## Identifying a crystal with a specified substitution energy among bromine-doped crystals

The task is to identify, among 11 bromine-doped crystals, one with a substitution energy of 0.871 eV within 0.200 eV. Calculations with r2SCAN in the unnamed plane-wave code are carried out for one candidate at a time.

The distance to the site's neighbours of each candidate is known from earlier calculations and is listed below.

```
candidate,crystal structure,defect,mean distance to neighbours (Å)
Ag3AsS4,Pmn2_1,"Br-doped, cell of 32 atoms",2.805
HfC,rock salt,"Br-doped, cell of 32 atoms",2.551
GaP,zinc blende,"Br-doped, cell of 32 atoms",2.759
HfNb3O6,R-3,"Br-doped, cell of 40 atoms",2.653
Mo6SnS8,R-3,"Br-doped, cell of 30 atoms",2.579
CaO,rock salt,"Br-doped, cell of 32 atoms",2.662
In2CuAsSe2,I-4m2,"Br-doped, cell of 30 atoms",2.911
CdSe,rock salt,"Br-doped, cell of 32 atoms",2.965
Nb3Se4,P6_3/m,"Br-doped, cell of 42 atoms",2.825
LaMo6S8,R-3,"Br-doped, cell of 30 atoms",2.696
BeO,P4_2/mnm,"Br-doped, cell of 64 atoms",2.127
```

The choice among the candidates draws on earlier results for bromine-doped crystals, in which those with a larger distance to the site's neighbours mostly have a lower substitution energy.

The first candidate is Br-doped HfC, whose substitution energy comes out as 2.726 eV. Since the value exceeds the target, the next candidate was chosen with a larger distance to the site's neighbours. This is Br-doped CaO, at 2.662 Å, and the result was 6.116 eV. Contrary to the guiding tendency, Br-doped CaO led away from the target, which suggests that factors other than distance to the site's neighbours play a part. Further candidates are examined below. Because the result is too high, a candidate with a larger distance to the site's neighbours followed, namely Br-doped CdSe with 2.965 Å. The calculated value is -0.613 eV. A straight line through the last two results places the target at a distance to the site's neighbours of about 2.898 Å. Of the remaining candidates, Br-doped In2CuAsSe2 comes nearest, at 2.911 Å, and it gave 0.722 eV. This crystal meets the requirement, and the search is accordingly closed.